This search runs through 11 sheets that contain indium, one calculation at a time, until one has a band gap of 0.68 eV, within 0.03 eV. All calculations use PBE+D3 in CP2K 2026.2.

Earlier calculations already provide the mean nearest-neighbour distance of each candidate, as listed below.

<table>
<tr><th>candidate</th><th>form</th><th>mean nearest-neighbour distance (Å)</th></tr>
<tr><td>InBiSe3</td><td>2 layers</td><td>2.792</td></tr>
<tr><td>GaInSeS</td><td>single layer</td><td>2.523</td></tr>
<tr><td>InSe</td><td>2 layers</td><td>2.676</td></tr>
<tr><td>In2TeSe</td><td>2 layers</td><td>2.769</td></tr>
<tr><td>GaInSe2</td><td>2 layers</td><td>2.587</td></tr>
<tr><td>In2Se3</td><td>single layer</td><td>2.735</td></tr>
<tr><td>In2SeS</td><td>3 layers</td><td>2.610</td></tr>
<tr><td>InBi3Te4SeS</td><td>single layer</td><td>2.938</td></tr>
<tr><td>GaInTeSe</td><td>single layer</td><td>2.652</td></tr>
<tr><td>GaInTe2</td><td>single layer</td><td>2.665</td></tr>
<tr><td>InBi2SbS6</td><td>2 layers</td><td>2.589</td></tr>
</table>

For sheets that contain indium, earlier results suggest a useful rule: where the mean nearest-neighbour distance is larger, the band gap is mostly smaller. This helps decide which candidate to try.

1. We start with In2SeS. Its band gap is 0.87 eV.
2. The last result lies above the target, which calls for a larger mean nearest-neighbour distance. The candidate InSe, at 2.676 Å, yields 0.93 eV.
3. With InSe, the value went the wrong way despite the rule of thumb. Clearly the mean nearest-neighbour distance is not the only factor, and the search continues. To bring the value down toward the target, we take In2TeSe, with a larger mean nearest-neighbour distance of 2.769 Å. Its result is 0.68 eV.

The value now falls within the accepted range around the target, so this is the crystal the search was after.